## Finding a target bulk modulus among crystals that contain lead

Starting from 10 crystals that contain lead, candidates were calculated one by one with r2SCAN in VASP to find one with a bulk modulus of 115 GPa, within 5 GPa. Before the search, the volume per atom of each candidate was already known from earlier calculations:

```
candidate          volume per atom (Å³)
Pb6SeS5 (P-3m1)                   27.11
Sn3PbS4 (Pm-3m)                   25.07
Nb6SiPb (Pm-3)                    18.15
CaGe2PbO6 (Fm-3m)                 10.94
HgPb3Te4 (Pm-3m)                  33.35
MgSnPbTe3 (P3m1)                  31.28
NbPbAsO6 (P312)                   13.69
SrPbO3 (Imma)                     14.92
CuPbPF (P4/mmm)                   18.85
MgPbP2 (I-42d)                    26.41
```

In earlier results for crystals that contain lead, those with a larger volume per atom mostly had a lower bulk modulus, and this trend guided the search.

First, Pb6SeS5 was calculated, giving 57 GPa. To raise the value, a smaller volume per atom was needed. CuPbPF, with a volume per atom of 18.85 Å³, came next and gave 67 GPa. Being too low, this pointed to a crystal with a smaller volume per atom. The choice was NbPbAsO6, with 13.69 Å³, and it gave 115 GPa. This was the crystal that had been looked for, and the search ended after three runs.